Target in-plane stress for CaClF (P4/nmm): a search over the biaxial strain in the (001) plane

At which biaxial strain in the (001) plane does the in-plane stress of CaClF (P4/nmm) come to −0.76 GPa, within 0.10 GPa? I answered this with calculations using LDA in VASP 6.6.1. Only -1.5, -0.75, +0.75 and +1.5 % can be used as settings.

Starting at +0.75 %, I obtain 0.73 GPa.
At this point the result was too high. It is known that more stretching needs more tensile stress, so the next run used −1.5 % and gave −1.55 GPa.
A straight line through the last two runs reaches the target at about −0.72 %. The nearest available setting is −0.75 %, which gives −0.76 GPa.
That is close enough to the target of −0.76 GPa, and no further runs were needed.

All runs discussed above are listed in the table that follows, from first to last.

| strain (%) | in-plane stress (GPa) |
|---|---|
| 0.75 | 0.73 |
| −1.5 | −1.55 |
| −0.75 | −0.76 |